AlCuAsCl (R3m): volume per atom against biaxial strain in the (0001) plane

We look for the biaxial strain in the (0001) plane at which AlCuAsCl (R3m) has a volume per atom of 21.31 Å³. A deviation of up to 0.07 Å³ is accepted. Each run is a PBEsol calculation with GPAW 26.7.0. Runs are only possible at -2.4, -1.2, 0, +1.2 and +2.4 %.

The first run, at +2.4 %, gives 21.97 Å³.

The search stands at a value that is too high. It is known that stretching a crystal usually gives it more volume. Following that, the next setting is 0 %. It gives 21.27 Å³. The result falls within the tolerance. The search is done, with two runs in total.